Finding the strain along [0001] under uniaxial stress that gives TaN (WC type) a chosen volume per atom

For TaN (WC type), the strain along [0001] under uniaxial stress is to be found at which the volume per atom comes to 11.15 Å³ ± 0.02 Å³. Each setting is calculated with r2SCAN in VASP. Calculations are available only at the following settings: 0, +1.5, +3 and +4.5 %.

We begin at +3 %, which yields 11.04 Å³.

Because stretching a crystal usually gives it more volume, a result that is too low tells us which side to search next. The protocol takes +4.5 % and obtains 11.15 Å³.

That is within the tolerance, and no further run is needed.